## Crystals of space group Cmmm that contain tin: search for a crystal with the required Young's modulus

Calculations with MACE-MPA-0 in MACE were run one candidate at a time to find which of 13 crystals of space group Cmmm that contain tin gives a Young's modulus of 170.8 GPa within 7.0 GPa.

The formation energy of each candidate was already known from earlier calculations and is listed below.

| candidate | formation energy (eV/atom) |
|---|---|
| IrSnO4 | -1.2921 |
| Fe9PtSn2 | 0.0583 |
| Hf2GeSnO8 | -2.7088 |
| SiGe2SnO8 | -1.9885 |
| HfSi2SnO8 | -2.6386 |
| HfSn3Se8 | -0.3999 |
| FeIr2Sn3 | -0.1323 |
| TiSnO4 | -2.4816 |
| Ti2Sn3O10 | -2.3415 |
| Ba2SrZr2SnO9 | -3.0287 |
| Zr2Sn3O10 | -2.4566 |
| SnSiO4 | -2.1761 |
| Hf2Sn3O10 | -2.5522 |

The choice was guided by earlier results for crystals of space group Cmmm that contain tin, among which a higher formation energy mostly went with a lower Young's modulus.

The first candidate was Hf2Sn3O10, with a Young's modulus of 233.6 GPa. To bring the value down, a higher formation energy was needed. SiGe2SnO8, at -1.9885 eV/atom, was calculated and returned 322.2 GPa. With SiGe2SnO8, the value moved away from the target even though the formation energy suggested otherwise. The search continued with this in mind. With the result too high, the search moved to a higher formation energy: FeIr2Sn3 (-0.1323 eV/atom), which gave 168.9 GPa. The result met the target of 170.8 GPa within the tolerance, so this was the crystal being sought.